The task is to find which of 13 crystals that contain strontium has a formation energy of -1.63 eV/atom, within 0.09 eV/atom. We calculate the formation energy for one candidate at a time with PBE in GPAW 26.7.0.

The table below lists the mean atomic mass of each candidate, which is already known.

| candidate | structure | mean atomic mass (u) |
|---|---|---|
| SrMoSnO6 | P312 | 44 |
| Sr2AgO4 | I4/mmm | 50 |
| SrFeSe2N | P4/mmm | 63 |
| SrTiSnPbSe6 | F-43m | 94 |
| SrZrGa4Pd4 | P4mm | 88 |
| BaSrTi2O6 | Pm | 42 |
| CsSrCl3 | P1 | 65 |
| BaSrTiPbO6 | Pmm2 | 58 |
| SrAg5 | P6/mmm | 104 |
| Ba3SrBiSb | Pmmm | 138 |
| BaSrCuTeO2 | P4mm | 75 |
| SrAg2 | cubic Laves | 101 |
| Sr2LaRuO6 | R-3 | 51 |

Among crystals that contain strontium, a higher mean atomic mass mostly goes with a higher formation energy, according to earlier results. That helps us decide which candidate to try.

We start with SrMoSnO6, which gives -2.10 eV/atom. The value is below the target, so we go to a higher mean atomic mass. BaSrTiPbO6, with 58 u, gives -2.36 eV/atom. The result for BaSrTiPbO6 breaks the rule of thumb, a reminder that the mean atomic mass is not the only factor. The search continues. To bring the result up, we choose SrZrGa4Pd4, whose mean atomic mass of 88 u is higher. Its result is -0.62 eV/atom. Drawing a straight line through the last two points, we expect the target near a mean atomic mass of 71 u. We pick BaSrCuTeO2 (75 u), the nearest remaining, and get -1.69 eV/atom. BaSrCuTeO2 gives -1.69 eV/atom, close enough to -1.63 eV/atom, so we stop here after four runs.